# Finding the biaxial strain in its plane that gives NbWSe2S2 (single layer) a chosen density of states near the Fermi level

Which biaxial strain in its plane gives NbWSe2S2 (single layer) a density of states near the Fermi level of 0.58 states/eV per atom? A deviation of up to 0.01 states/eV per atom is accepted. The density of states near the Fermi level is calculated with RPBE in VASP 6.6.1. The geometries come from an earlier relaxation with PBEsol. Only -1.5, -0.75, 0, +0.75 and +1.5 % are open to calculation.

A first calculation at 0 % gives 0.52 states/eV per atom.

This is too low. With a single run the direction is unknown, so we test +0.75 % and get 0.50 states/eV per atom.

The linear estimate from the last two runs is about -2.25 %. We take -1.5 %, the nearest available, and obtain 0.58 states/eV per atom.

The target is 0.58 states/eV per atom, and this result lies within the tolerance. We stop here.